We screen 13 crystals of the Cu3Au type for a Fermi velocity of 2.4 ×10⁵ m/s, with a tolerance of 0.4 ×10⁵ m/s. Each calculation uses AM05 in SIESTA and treats a single candidate. Earlier calculations give the volume per atom of each candidate, as listed below.

| candidate | volume per atom (Å³) |
|---|---|
| ZnPt3 | 14.46 |
| MgAg3 | 17.27 |
| LaSn3 | 27.01 |
| Ag3Au | 16.94 |
| InAg3 | 18.12 |
| Ni3Ge | 10.97 |
| Ag3Pt | 16.21 |
| AuPt3 | 15.47 |
| TiPt3 | 14.71 |
| Cu3Pt | 12.24 |
| ZnAl3 | 15.37 |
| VZn3 | 13.12 |
| Ni3Au | 11.98 |

Previous results on crystals of the Cu3Au type indicate that the Fermi velocity is mostly higher where the volume per atom is larger. The search relies on this trend.

MgAg3 is calculated first. The result is 12.4 ×10⁵ m/s. This exceeds the target. The next candidate has a smaller volume per atom. We choose Ni3Ge, with 10.97 Å³, which yields 1.6 ×10⁵ m/s. We draw a straight line through the last two results. It places the target near a volume per atom of 11.44 Å³. The nearest remaining candidate, Ni3Au at 11.98 Å³, gives 2.1 ×10⁵ m/s. This lies within the tolerance, so this crystal is the one looked for.